Which of 9 crystals that contain chlorine has a minimum direct gap of 1.588 eV, within 0.200 eV? The minimum direct gap is calculated with r2SCAN+D4 in VASP 6.6.1 for one candidate at a time. Before these calculations, the structures were relaxed with another method, PBEsol. For every candidate the mean atomic mass is already known, as listed below.

| candidate | structure | mean atomic mass (u) |
|---|---|---|
| La2I2NCl | P-4m2 | 96.8 |
| CsClO4 | P4_2/nmc | 38.7 |
| RbClO4 | P4_2/nmc | 30.8 |
| LiCl | wurtzite | 21.2 |
| KClO4 | P4_2/nmc | 23.1 |
| AgCl | wurtzite | 71.7 |
| Sr2CN2Cl2 | C2/m | 40.9 |
| K5BrCl4 | R-3m | 41.7 |
| CsAuCl3 | I4/mmm | 87.2 |

For crystals that contain chlorine, earlier results indicate that the minimum direct gap is mostly smaller where the mean atomic mass is higher. The search uses this as a guide.

Calculated first, KClO4 gives 6.253 eV. That is too high, so a crystal with a higher mean atomic mass comes next: AgCl, whose mean atomic mass is 71.7 u. It gives 1.551 eV. The crystal thus meets the target within the tolerance, and the search ended.